The mean nearest-neighbour distance is calculated with r2SCAN in the unnamed code for one candidate at a time, until one of 8 crystals that contain scandium gives 2.645 Å within 0.040 Å. The following table gives the mean atomic mass of each candidate, known in advance.

```json
[
  {"candidate": "Sc3V3N8", "structure": "P-6", "mean atomic mass (u)": 28.55},
  {"candidate": "Sc2GeTe3Se", "structure": "Imm2", "mean atomic mass (u)": 89.19},
  {"candidate": "Sc3GaInN5", "structure": "R3m", "mean atomic mass (u)": 38.94},
  {"candidate": "Sc3Ru2", "structure": "P6_3/m", "mean atomic mass (u)": 67.40},
  {"candidate": "Sc5AlN6", "structure": "P-3m1", "mean atomic mass (u)": 27.98},
  {"candidate": "ScGa2Ru", "structure": "Heusler", "mean atomic mass (u)": 71.37},
  {"candidate": "Sc4InN5", "structure": "Immm", "mean atomic mass (u)": 36.47},
  {"candidate": "ScNbSiGeO8", "structure": "I-4m2", "mean atomic mass (u)": 30.55}
]
```

Earlier results for crystals that contain scandium show that those with a higher mean atomic mass mostly have a larger mean nearest-neighbour distance. This is used to guide the choice of candidates.

For ScNbSiGeO8, the first candidate, the mean nearest-neighbour distance comes out as 1.744 Å. Since the value is too low, Sc2GeTe3Se is calculated next for its higher mean atomic mass of 89.19 u. The result is 2.761 Å. This is too high, so a crystal with a lower mean atomic mass is taken next: ScGa2Ru, with 71.37 u. It gives 2.707 Å. Too high. A lower mean atomic mass is chosen next, that of Sc3Ru2 (67.40 u), which yields 2.630 Å. The search among the crystals ends here, since this one fulfils the condition.